# Finding the right biaxial strain in the (100) plane for a chosen volume per atom in La2LuY3O9 (Cm)

The aim is to find the biaxial strain in the (100) plane that gives La2LuY3O9 (Cm) a volume per atom of 14.66 Å³, within 0.02 Å³. This is worked out with a series of calculations using PBE in VASP 6.6.1. Results can be obtained for -3, -2, -1 and 0 % and nothing in between.

At −2 %, the first calculation comes out at 14.54 Å³. The value so far is too low. Since stretching a crystal usually gives it more volume, the next setting to try is 0 %, which gives 14.81 Å³. Drawing a straight line through the last two results puts the target near −1.1 %. We take −1 %, the closest setting on offer, and get 14.67 Å³. This is close enough to the target of 14.66 Å³, and the search stops.